## Determination of the strain along [100] under uniaxial stress at which Al2AsN (P4/mmm) attains a specified density

The aim is a density of 4.46 g/cm³ (tolerance 0.01 g/cm³) for Al2AsN (P4/mmm), to be reached by adjusting the strain along [100] under uniaxial stress. All runs are carried out with CP2K 2026.2 at the PBE+D3(BJ) level. Calculations are available only at the settings -4.5, -3, -1.5 and 0 %.

The search is begun at −4.5 %, where 4.50 g/cm³ is found.

The current value being too high, the next setting is taken on the side indicated by the fact that stretching a crystal usually lowers its density. At −3 %, 4.46 g/cm³ is found.

The tolerance is met, and no further runs are needed. In all, two runs were made.